Hf2TiS6 (single layer): locating a target band gap as a function of biaxial strain in its plane

This search addresses the biaxial strain in its plane at which Hf2TiS6 (single layer) attains a band gap of 0.695 eV (tolerance 0.010 eV), using CP2K 2026.2 at the PBE level. No settings other than -1.5, -0.75, 0, +0.75 and +1.5 % were available for the calculations.

At -1.5 %, a value of 0.509 eV is obtained.

The value from the first run at an extreme setting was found to be too low, which left settings on one side only. -0.75 % was taken next and gave 0.580 eV.

Linear estimation based on the last two runs gives a setting of about +0.46 %. The run at +0.75 %, the closest available, results in 0.692 eV.

The target of 0.695 eV is thus met within the tolerance, and no further runs were required.